This search goes through 14 crystals of space group P2_1/m to find a minimum direct gap of 4.4 eV, within 0.2 eV. We calculate the minimum direct gap with PBEsol in the unnamed code for one crystal at a time. We know the formation energy of each candidate from earlier calculations, and the table shows these values.

```
candidate  formation energy (eV/atom)
Sc2GaInN4                      -0.970
Ge3P2N2                         0.168
Sc2Si2O7                       -3.182
YAl2N3                         -1.315
La2Si2O7                       -3.262
Th2BrN2Cl                      -2.153
SrSO3                          -2.276
HfSi2N4                        -1.223
Bi4SeS5                        -0.400
Si2GeN4                        -0.858
ZrSi2N4                        -1.193
CdBiBrO2                       -1.195
SrTiO3                         -3.184
Y2Si2O7                        -3.297
```

Earlier results for crystals of space group P2_1/m guide the search. In these crystals, the minimum direct gap is mostly smaller when the formation energy is higher.

1. For HfSi2N4, the first candidate, the calculated minimum direct gap is 2.3 eV.
2. Since the value is too low, we choose Sc2Si2O7, with a lower formation energy of -3.182 eV/atom. The calculation gives 4.7 eV.
3. A higher formation energy should bring the value down, so we try SrSO3 (-2.276 eV/atom) and find 4.3 eV.

This value meets the target of 4.4 eV, so the search has found its crystal.